Runs with PBEsol in Elk 10.4.9 are used to find the biaxial strain in the (001) plane at which ScHf2Nb (Pmm2) has a density of states near the Fermi level of 1.028 states/eV per atom, to within 0.010 states/eV per atom. Calculations are available only at the following settings: -3, -2, -1 and 0 %.

Starting at 0 %, the result is 0.936 states/eV per atom. The first run was made at a setting at one end of the range, and its value was too low, so only settings on one side remain. The next run therefore uses −1 %, which gives 0.963 states/eV per atom. On a straight line through the two latest runs, the target falls at about −3.4 %. At −3 %, the nearest setting, the value is 1.061 states/eV per atom. Drawing a straight line through the last two results gives about −2.3 % for the target. The run is made at −2 %, the nearest available setting, and yields 1.007 states/eV per atom. The target of 1.028 states/eV per atom is bracketed by the neighbouring settings −3 % and −2 %, but neither result lies within the tolerance. The closest is −2 %, which gives 1.007 states/eV per atom. A linear interpolation between the two results suggests that the target would be reached at around −2.4 %. No setting is therefore selected.